The target is a band gap of 1.13 eV within 0.10 eV. Candidates are 11 crystals that contain aluminium, calculated successively with PBEsol in GPAW 26.7.0. Geometries come from an earlier relaxation with PBE.

Already known for all candidates is the mean atomic mass, shown below.

| candidate | structure | mean atomic mass (u) |
|---|---|---|
| LiAlS2 | P3m1 | 24.51 |
| AlSb | zinc blende | 74.37 |
| Al3InN4 | Pm | 31.47 |
| Al2InP3 | P3m1 | 43.62 |
| AlGaIn2Sb3As | Pm | 95.82 |
| LaYScAlO6 | R3 | 39.57 |
| Al2Ga3InSb6 | Cm | 92.38 |
| AlCuO2 | R-3m | 30.63 |
| Al2GaN3 | Cm | 27.62 |
| AlP | zinc blende | 28.98 |
| Al3In3Sb4P2 | Cm | 81.20 |

Among crystals that contain aluminium, a higher mean atomic mass has mostly gone with a smaller band gap in earlier results, and this guides the search.

We start with Al3In3Sb4P2, whose band gap comes out as 0.00 eV. Too low. A lower mean atomic mass is needed, so Al2InP3 (mean atomic mass 43.62 u) is calculated, giving 1.21 eV. This is the crystal sought, found after two runs.